### Target density of GaCo2CuO4 (C2/m) by varying the biaxial strain in the (100) plane

Using VASP 6.6.1 and LDA, we sought the biaxial strain in the (100) plane at which the density of GaCo2CuO4 (C2/m) comes to 6.530 g/cm³, with a tolerance of 0.010 g/cm³. We can run at 0, +0.8, +1.6 and +2.4 % and at no other setting.

Starting at 0 %, we obtain 6.737 g/cm³. The current value is too high. Stretching a crystal usually lowers its density, so +1.6 % is the next choice, and it gives 6.596 g/cm³. A straight line through the last two runs reaches the target near +2.35 %. The nearest available setting, +2.4 %, gives 6.528 g/cm³. The target, 6.530 g/cm³, is met within tolerance, and the search ends.